## Finding the pressure that gives In2SbAs (P-6m2) a chosen volume per atom

For In2SbAs (P-6m2), we search for the pressure at which the volume per atom equals 24.148 Å³ within 0.070 Å³. All runs use PBEsol in VASP. Only 0, 1, 2, 3 and 4 GPa are available as settings for the runs.

The first run, at 0 GPa, gives 25.308 Å³. We know that pressure lowers the volume per atom. With the current value too high, this points to 2 GPa, which yields 24.533 Å³. Through the last two results, a straight line hits the target near 3.0 GPa. At 3 GPa, the nearest setting we can use, we get 24.193 Å³. The result meets the target 24.148 Å³ within the tolerance, and we stop here after three runs.